Which of 9 films that contain aluminium has a band gap of 1.059 eV, within 0.080 eV? The band gap is calculated for one candidate at a time with PBE in VASP. Previous calculations give the following mean nearest-neighbour distances for the candidates.

```
candidate         crystal structure    film  mean nearest-neighbour distance (Å)
Al4Bi2SbP(11-20)               P3m1   4.3 Å                               2.5605
Al4GaAsP4(010)                   Cm   3.9 Å                               2.3173
AlSb(110)               zinc blende  15.4 Å                               2.6863
AlNiAg(110)                    I4mm  10.6 Å                               2.4967
Sc2Al(11-20)               P6_3/mmc   4.9 Å                               2.9202
Al2CoCuRu2(100)                Cmmm   4.1 Å                               2.5006
Al2O3(11-20)                    R-3   4.8 Å                               1.7524
Al2BN3(100)                  Cmc2_1   4.5 Å                               1.6896
TiAl2(001)                 I4_1/amd  12.0 Å                               2.7335
```

Previous calculations on films that contain aluminium show that a smaller band gap is mostly found together with a larger mean nearest-neighbour distance. The next candidate is chosen with this in mind.

Calculation begins with Sc2Al(11-20), which gives 0.000 eV. Being too low, the last result points to a smaller mean nearest-neighbour distance. Al4Bi2SbP(11-20), with 2.5605 Å, is calculated next and gives 1.555 eV. The straight line through the two most recent results reaches the target near a mean nearest-neighbour distance of 2.6752 Å. AlSb(110), with 2.6863 Å, is the closest candidate left. Its result is 0.595 eV. For the target of 1.059 eV, the mean nearest-neighbour distance should lie between 2.5605 Å and 2.6863 Å, according to the results obtained and the rule applied throughout the search. No untried candidate falls within that window, and the search therefore ends here without a result. The closest value, 0.595 eV, was found for AlSb(110).